The task is to find which of 10 crystals of three elements has a band gap of 2.4 eV, within 0.2 eV. The band gap is calculated with HSE06+SOC in the unnamed code, one candidate at a time. The following table lists the known mean atomic mass of every candidate.

| candidate | structure | mean atomic mass (u) |
|---|---|---|
| CdIn2Se4 | I-4 | 94.0 |
| CsPbF3 | cubic perovskite | 79.4 |
| RbZnF3 | cubic perovskite | 41.6 |
| LiInTe2 | chalcopyrite | 94.2 |
| CsSnI3 | P4/mbm | 126.5 |
| LaAlO3 | cubic perovskite | 42.8 |
| CsPbI3 | cubic perovskite | 144.2 |
| CsPbCl3 | cubic perovskite | 89.3 |
| NH4Br | P-43m | 16.3 |
| CsCdCl3 | cubic perovskite | 70.3 |

Among crystals of three elements, a higher mean atomic mass has mostly gone together with a smaller band gap in earlier results, and the search makes use of this.

The first candidate is CsSnI3, whose band gap comes out as 0.2 eV.

The result lies below the target. We therefore turn to a crystal with a lower mean atomic mass, namely CsPbF3 (79.4 u), and obtain 2.5 eV.

This crystal is therefore the one we were looking for.